Among 12 crystals that contain platinum, we seek one whose volume per atom equals 15.94 Å³ within 0.20 Å³, evaluating the candidates one after another with SevenNet-0 in SevenNet.

The table below gives the known mean atomic mass of each candidate.

| candidate | mean atomic mass (u) |
|---|---|
| Cu5Pt3 (P2/m) | 112.9 |
| MnFePdPt (Pmmm) | 103.1 |
| PtRu3 (Imm2) | 124.6 |
| Pt8Si7Ge (Cm) | 114.4 |
| CaPtO3 (Cmcm) | 56.6 |
| PtRuO4 (Cmmm) | 60.0 |
| Cu5Pt (C2/m) | 85.5 |
| FeNi2Pt (P2/m) | 92.1 |
| NiPt3Si4 (P2_1/m) | 94.5 |
| PdPtW6 (P4/mmm) | 175.6 |
| MnCo9PtRu (P3m1) | 73.5 |
| MnFeCo9Pt (P3m1) | 69.7 |

For crystals that contain platinum, earlier results indicate that the volume per atom is mostly larger where the mean atomic mass is higher, and the search made use of this.

The first candidate is Cu5Pt3, whose volume per atom comes out as 13.50 Å³.

Since the result lies below the target, we turn to a crystal with a higher mean atomic mass, namely PtRu3 (124.6 u), which yields 14.43 Å³.

The value falls short of the target, so the next candidate has a higher mean atomic mass. This is PdPtW6, with 175.6 u, and it gives 15.93 Å³.

This is the crystal that was sought, and the search ends here.